We look for the biaxial strain in the (0001) plane that brings the volume per atom of AlGaAsN (P3m1) to 16.27 Å³, with a tolerance of 0.04 Å³. The calculations use r2SCAN as implemented in the unnamed plane-wave code. Runs can be carried out at -3, -2, -1 and 0 % but not in between or beyond these settings.

The first run, at 0 %, gives 16.53 Å³. It is well established that stretching a crystal usually gives it more volume. With the current value too high, the sensible next choice is -2 %, and it yields 16.03 Å³.

A linear estimate through the two most recent results points to about -1.0 %. At -1 %, the nearest setting available, we get 16.28 Å³. With the result inside the tolerance around the target of 16.27 Å³, the search is complete.